**Search among crystals of four elements for a given elastic constant C13**

Using MACE-MPA-0 in MACE, candidates from 10 crystals of four elements are calculated one after another until one has an elastic constant C13 of 40 GPa, within 3 GPa.

For each candidate, the mean nearest-neighbour distance from earlier calculations is as follows.

```
candidate             mean nearest-neighbour distance (Å)
MgZn4CdO6 (P3m1)                                    2.015
Ba4CaSn5O15 (P4/mmm)                                2.243
MgZn2Cu2O5 (R3m)                                    1.979
MgZnCd2Se4 (I-4)                                    2.562
LaZnPO (R-3m)                                       2.431
CoNi2Ir3Si3 (P3m1)                                  2.349
MgIn2SnO6 (P-6m2)                                   2.065
SrZnAl2As (P3m1)                                    2.652
Al4Ni3Cu3Ag2 (P3m1)                                 2.481
KAg2PS4 (I-42m)                                     2.341
```

Among crystals of four elements, a larger mean nearest-neighbour distance has mostly gone with a lower elastic constant C13 in earlier results, and the choice follows this. The first candidate is CoNi2Ir3Si3. Its elastic constant C13 comes out at 160 GPa. That is too high, so a crystal with a larger mean nearest-neighbour distance is next: SrZnAl2As, at 2.652 Å. It gives 30 GPa. A straight line through the last two results puts the target at a mean nearest-neighbour distance of about 2.629 Å. Of those left, MgZnCd2Se4 comes nearest (2.562 Å) and gives 38 GPa. This crystal is the one looked for, found after three runs.